### Finding the strain along [1-100] under uniaxial stress that gives Si3N4 (P31c) a chosen band gap

We want to find the strain along [1-100] under uniaxial stress at which Si3N4 (P31c) has a band gap of 5.00 eV, give or take 0.01 eV. To do so, we run calculations with GFN1-xTB in tblite. These calculations start from structures that had already been relaxed, using PBEsol rather than the method applied here. The calculations can only be carried out at a fixed set of settings, namely 0, +0.5, +1 and +1.5 %.

At +1 %, the starting point, the result is 5.05 eV. That is too high, and a single run does not show which way to move, so a second run is made at +0.5 %. It gives 5.10 eV.

The last two points, joined by a straight line, suggest about +1.50 %. So the next run is at +1.5 %, the nearest setting, with a result of 4.99 eV. This is close enough to the target of 5.00 eV, so the search stops after three runs.